We search for the thickness of a film with (110) faces that brings the mean nearest-neighbour distance of Fe2Ni (I4/mmm) to 2.4452 Å ± 0.0009 Å, using PET-OMat-S in UPET. Runs are restricted to 3.5, 5.3, 7 and 8.8 Å, with no intermediate settings possible.

At 7 Å, the first calculation yields 2.4602 Å.

The value is above the target. To see the direction of change, the next run is at 3.5 Å, which gives 2.4454 Å.

The tolerance is met, and the search concludes.